## Search for a target shear modulus among crystals of space group P2/m that contain carbon

Among 13 crystals of space group P2/m that contain carbon, one with a shear modulus of 182.07 GPa, to within 5.00 GPa, is sought. Each candidate is calculated in turn with PET-OMat-S in UPET. The table lists the volume per atom of each candidate from earlier calculations.

```
candidate,volume per atom (Å³)
Nb6P5C,15.8
TaNb2C3,11.4
HfTi2MoC4,10.7
VWCN,9.6
Ge3C,18.1
TaNbC,14.1
TiTaNb2C4,11.1
Ta8NbWC10,11.2
Nb6CN5,11.2
ZrNbC,15.7
CrMoTe2C2,16.7
CrMoC2S2,13.4
CaGa2C2,14.9
```

Earlier results for crystals of space group P2/m that contain carbon show that those with a larger volume per atom mostly have a lower shear modulus. This trend guided the choice of candidates. For TiTaNb2C4, the first candidate, the shear modulus comes out as 171.03 GPa. With the value too low, the next candidate is HfTi2MoC4, with a smaller volume per atom (10.7 Å³). It yields 183.71 GPa. This is the crystal sought. The search took two runs.